The question here is which thickness of a film with (010) faces brings the mean nearest-neighbour distance of NiCu2 (Immm) to 2.418 Å, with a tolerance of 0.003 Å. The runs were done with r2SCAN in the unnamed code. Runs are possible only at the following settings: 3.5, 7, 10.6 and 14.1 Å.

The first run, at 7 Å, gives 2.450 Å.

We are above the target and cannot yet tell which way to move, so we run at 14.1 Å. The result is 2.468 Å.

The result moved further from the target. Going the other way, to 3.5 Å, gives 2.416 Å.

The run at 3.5 Å gives 2.416 Å, which meets the target of 2.418 Å. This took three runs.